Among 10 crystals that contain tungsten, we look for a density of states near the Fermi level of 0.739 states/eV per atom, allowing a tolerance of 0.030 states/eV per atom. The density of states near the Fermi level is computed with r2SCAN in GPAW, one candidate at a time.

As a starting point, the table below gives the mean nearest-neighbour distance of each candidate, taken from earlier calculations.

```
candidate  structure  mean nearest-neighbour distance (Å)
PtIrW2          Pmm2                               2.7418
TaRu3W4       P4/mmm                               2.7184
Ta5W3           P2/m                               2.7591
TiCu2W          P4mm                               2.5973
NbW2CN2           Pm                               2.0414
HfWSi2Ge2         C2                               2.5633
TiAl3Co3W       R-3m                               2.6214
NbW3            Cmmm                               2.7391
TiWO4          I-4m2                               1.9539
Sr2CuWO6       Fm-3m                               2.1029
```

Among crystals that contain tungsten, a larger mean nearest-neighbour distance has mostly gone together with a higher density of states near the Fermi level in earlier results, and the choice of candidates is guided by this.

The search begins with TiWO4. Its density of states near the Fermi level is 0.305 states/eV per atom.

The value falls short of the target, so we turn to a larger mean nearest-neighbour distance and calculate HfWSi2Ge2 (2.5633 Å), which yields 0.191 states/eV per atom.

The result for HfWSi2Ge2 moved away from the target, against the rule of thumb, so the mean nearest-neighbour distance is not all that counts. The search continues. Since the result is too low, the next candidate should have a larger mean nearest-neighbour distance. We choose Ta5W3, with 2.7591 Å, and obtain 0.738 states/eV per atom.

This value agrees with the target of 0.739 states/eV per atom within the tolerance, so this crystal is the one looked for.